# Finding the biaxial strain in the (001) plane that gives MgAl3B8 (Pmmm) a chosen minimum optical phonon frequency

Our question concerns MgAl3B8 (Pmmm): which biaxial strain in the (001) plane yields a minimum optical phonon frequency of 182 cm⁻¹ within 2 cm⁻¹? We proceed by running PET-MAD-S 1.6 calculations in UPET 0.3.1. Since calculations could be done at 0, +1.2, +2.4 and +3.6 % only, the question must be answered among these values.

A first calculation at 0 % yields 231 cm⁻¹. The first run used a setting at the end of the available range, and its result was too high. Only settings on one side therefore remain, and the next to try is +2.4 %, which gives 203 cm⁻¹. A straight line through the last two runs reaches the target at about +4.2 %. The nearest available setting is +3.6 %, which gives 181 cm⁻¹. We stop here, since 181 cm⁻¹ at +3.6 % lies within the tolerance. This took three runs.